For a set of 9 crystals of space group Imm2, a candidate with a bulk modulus of 57 GPa, within 3 GPa, was sought. The calculations were performed with VASP and PBE, one candidate at a time. Earlier calculations provide the formation energy for every candidate. These values are given below.

| candidate | formation energy (eV/atom) |
|---|---|
| TiMoP2 | -0.93 |
| ZnHg2S3 | -0.34 |
| Ga2In3As4P | -0.26 |
| AlGa2In2Sb5 | -0.14 |
| Cd2HgTe3 | -0.36 |
| AlGa2AsP2 | -0.45 |
| Al2GaAsN2 | -0.66 |
| SiSn | 0.16 |
| Zn4HgTe5 | -0.40 |

The choice of the next candidate was based on earlier results for crystals of space group Imm2, according to which a higher formation energy is mostly accompanied by a lower bulk modulus. For TiMoP2, the first candidate, the bulk modulus was calculated as 178 GPa. The result lay above the target. Accordingly, a candidate with a higher formation energy was selected, namely AlGa2In2Sb5 (-0.14 eV/atom), which gave 42 GPa. A straight line through the last two results put the target at a formation energy of about -0.23 eV/atom. Of the candidates left, Ga2In3As4P came nearest, at -0.26 eV/atom, and gave 55 GPa. This crystal is therefore the one that was sought, and the search was ended.